Tuning the band gap of AlN (wurtzite) through the biaxial strain in the (10-10) plane

Calculations with revPBE+D3(BJ) in CP2K 2026.2 are used to find the biaxial strain in the (10-10) plane at which AlN (wurtzite) has a band gap of 4.527 eV, to within 0.008 eV. At settings other than -1, -0.5, 0, +0.5 and +1 %, no runs could be done.

Starting at 0 % gives a value of 4.612 eV.

Because the value is too high and one run gives no direction, a second calculation is done at +1 %. The result is 4.524 eV.

This meets the target within the tolerance, which ended the search.